**Finding the biaxial strain in its plane that gives Bi2Sb4Te9 (single layer) the wanted band gap**

We're searching for the biaxial strain in its plane that gives Bi2Sb4Te9 (single layer) a band gap of 0.792 eV, plus or minus 0.020 eV, by running PBE in VASP at several settings. We can only run the calculation at a fixed set of settings, namely -2, -1, 0, +1 and +2 %.

Starting at 0 %, the result is 0.695 eV. That's too low, but one run doesn't tell us which way to go, so we try -2 % next. It gives 0.868 eV. A straight line through the last two results hits the target at roughly -1.1 %. The nearest setting to that is -1 %, which gives 0.788 eV. That is within the tolerance, so the search ends here, after three runs.